We look for a lattice parameter a of 3.9673 Å, within 0.0400 Å, among 15 crystals of the CdI2 type. One crystal is calculated at a time. The method is rev-vdW-DF2, and the program is CP2K.

The mean atomic mass is already known for each candidate. It is listed below.

```
candidate  mean atomic mass (u)
HfSe2                       112
IrSe2                       117
TiS2                         37
TiSe2                        69
ZrSe2                        83
VS2                          38
PtSe2                       118
TaSe2                       113
WS2                          83
HfS2                         81
NbW2                        154
Al2Ni                        38
ZrS2                         52
IrTe2                       149
Ta2C                        125
```

Earlier results for crystals of the CdI2 type show a trend. Those with a higher mean atomic mass mostly have a larger lattice parameter a. This trend guides the choice of candidates.

The first candidate is WS2. Its lattice parameter a comes out as 3.2114 Å. The value is too low. The next crystal, NbW2, has a higher mean atomic mass of 154 u. The result is 4.5376 Å. The last two results, joined by a straight line, suggest a mean atomic mass of about 123 u. Ta2C is nearest among those left, at 125 u. It gives 3.1046 Å. A straight line through the last two results puts the target at a mean atomic mass of about 142 u. Of the crystals left, IrTe2 comes nearest, with 149 u. It gives 3.9944 Å. This crystal meets the target. No further candidates were checked.